The question: which of 9 crystals of space group R3 has a longitudinal speed of sound of 5.72 km/s, within 0.08 km/s? The longitudinal speed of sound is calculated with MACE-MPA-0 in MACE, one candidate at a time. Earlier calculations give the mean nearest-neighbour distance of each candidate. The table lists these values.

| candidate | mean nearest-neighbour distance (Å) |
|---|---|
| Ru4Si3Pb | 2.46 |
| ZnCuGe2O6 | 1.92 |
| Mg2ZrSiO6 | 1.90 |
| LiSn2SbO6 | 2.09 |
| TiCd2SnO6 | 2.04 |
| Lu2MgHfO6 | 2.09 |
| LuSc2AlO6 | 2.01 |
| ScTiFe2O6 | 1.98 |
| GaCuSn2O6 | 2.03 |

Earlier results on crystals of space group R3 help here. Where the mean nearest-neighbour distance is larger, the longitudinal speed of sound is mostly lower. The next candidate is chosen on this basis.

1. The first candidate is Mg2ZrSiO6. Its longitudinal speed of sound comes out as 7.78 km/s.
2. The result is too high. LiSn2SbO6 has a larger mean nearest-neighbour distance, namely 2.09 Å. It comes out at 4.87 km/s.
3. Drawing a straight line through the last two results gives about 2.03 Å for the mean nearest-neighbour distance. Of those left, GaCuSn2O6 (2.03 Å) is nearest: 5.75 km/s.

This crystal is the one sought. The search took three runs.